# Looking through crystals that contain yttrium for a given effective hole mass

Which of 12 crystals that contain yttrium has an effective hole mass of 0.472 mₑ, within 0.060 mₑ? We calculate the effective hole mass for one candidate at a time with r2SCAN in the unnamed plane-wave code. Earlier calculations provide the band gap of every candidate. We collect them in the following table.

```
candidate             band gap (eV)
YAlCO (P6_3mc)                  1.7
YIn2N3 (Cmcm)                   0.9
YSc4N5 (C2/m)                   0.4
Y5Sc3In4N12 (I-4m2)             0.9
Y2Sc2Ga2InN7 (Imm2)             1.5
YSc3Al4In4N12 (P3m1)            2.1
YSc4InN6 (C2)                   1.1
YAlN2 (P4/mmm)                  0.9
YAlO3 (P6_3/mmc)                4.4
LaYTa2O8 (C2)                   4.6
YAl6GaO12 (P1)                  4.7
YSc8Ga2InN12 (C2/m)             0.8
```

Earlier results for crystals that contain yttrium show that those with a larger band gap mostly have a larger effective hole mass, and we use this to guide the choice.

The first candidate is Y5Sc3In4N12, and its effective hole mass comes out as 0.367 mₑ. To bring the result up, we choose YSc4InN6, whose band gap is larger at 1.1 eV. The calculation gives 0.477 mₑ. This crystal meets the target of 0.472 mₑ within the tolerance, which ends the search after two runs.